Calculations with PBE, carried out in VASP 6.6.1 for one candidate after another, are used to find which of 10 films with (100) faces that contain tellurium has a band gap of 0.46 eV within 0.09 eV. The table that follows lists the mean nearest-neighbour distance of each candidate, taken from earlier calculations.

| candidate | crystal structure | film | mean nearest-neighbour distance (Å) |
|---|---|---|---|
| CdHg4Te5(100) | I-4m2 | 9.4 Å | 2.814 |
| Cd5Te2S3(100) | I-4m2 | 8.8 Å | 2.610 |
| MgCd4TeS4(100) | I-4m2 | 8.6 Å | 2.523 |
| TaNbTeC(100) | Imm2 | 6.4 Å | 2.188 |
| TaTe4(100) | P4/mcc | 13.2 Å | 2.901 |
| BiSbTe3(100) | Immm | 9.1 Å | 2.911 |
| Te5Se(100) | C2 | 17.5 Å | 2.757 |
| Zn4CdTe4S(100) | Imm2 | 4.3 Å | 2.499 |
| CsLiTeO4(100) | I-4 | 12.1 Å | 2.013 |
| Sc2GeTe4(100) | I-4m2 | 8.9 Å | 2.817 |

For films with (100) faces that contain tellurium, earlier results link a larger mean nearest-neighbour distance to a smaller band gap in most cases. The choice of the next candidate follows this rule. The first candidate is BiSbTe3(100), whose band gap comes out at 0.00 eV. This is too low, so a crystal with a smaller mean nearest-neighbour distance comes next: Te5Se(100), with 2.757 Å. It gives 0.34 eV. Drawing a straight line through the last two points, one expects the target at a mean nearest-neighbour distance of roughly 2.703 Å. The nearest remaining crystal is Cd5Te2S3(100), with 2.610 Å, which yields 1.09 eV. No further candidate remains whose mean nearest-neighbour distance lies between 2.610 Å and 2.757 Å, the range in which the results so far and the rule of the search locate a crystal with 0.46 eV. The best approach to it was made by Te5Se(100), at 0.34 eV, and the search is concluded.